### Locating a target mean nearest-neighbour distance among crystals that contain cobalt

Which of the 11 crystals that contain cobalt reaches a mean nearest-neighbour distance of 2.47 Å, within 0.01 Å? To answer this, PBEsol calculations in the unnamed plane-wave code are run for one candidate at a time.

Already known for all candidates, the mean atomic mass is listed below.

| candidate | structure | mean atomic mass (u) |
|---|---|---|
| FeCoRuSi | F-43m | 61 |
| MnCoNiPt | Pmm2 | 92 |
| CoSi | CsCl type | 44 |
| Zr4CoIr7 | C2/m | 147 |
| Nb3Al5Co4 | Pm | 54 |
| Fe2CoGe | F-43m | 61 |
| Ti4CoIr7 | C2/m | 133 |
| AlCoAg2 | P4/mmm | 75 |
| CoAgO2 | P6_3/mmc | 50 |
| CoRu | P4/mmm | 80 |
| Co3Ni3Sn4Te3S | Cm | 89 |

Guiding the choice is a trend seen in earlier results for crystals that contain cobalt, where a higher mean atomic mass mostly goes with a larger mean nearest-neighbour distance. The search opens with Zr4CoIr7, which gives 2.67 Å. This is too high, so a crystal with a lower mean atomic mass is next: Ti4CoIr7, with 133 u. It gives 2.59 Å. The value lies above the target, so the search turns to a lower mean atomic mass and takes MnCoNiPt, at 92 u. This gives 2.47 Å. Its value matches the target of 2.47 Å within the tolerance, so the search ends here.